The question here is at which biaxial strain in the (0001) plane the minimum direct gap of GaAlN2 (R3m) reaches 2.910 eV, within 0.010 eV. Calculations with PBE in SIESTA 5.4.2 answer it. For the crystal structures, a relaxation with another method, PBEsol, was done first. Since the calculations can only be done at -1.6, -0.8, 0, +0.8 and +1.6 %, the question really comes down to which of these settings gets closest.

Starting at +1.6 %, the value is 2.644 eV. Starting at an extreme setting has a useful consequence here: the value was too low, so every remaining candidate lies on the same side. The next run used +0.8 % and returned 2.739 eV. From the last two runs, a linear estimate gives about -0.64 %. Taking the nearest available setting, -0.8 %, the result is 2.865 eV. A straight line through the last two runs reaches the target at about -1.37 %. The nearest setting available is -1.6 %, which gives 2.911 eV. This result is within the tolerance, which ends the search.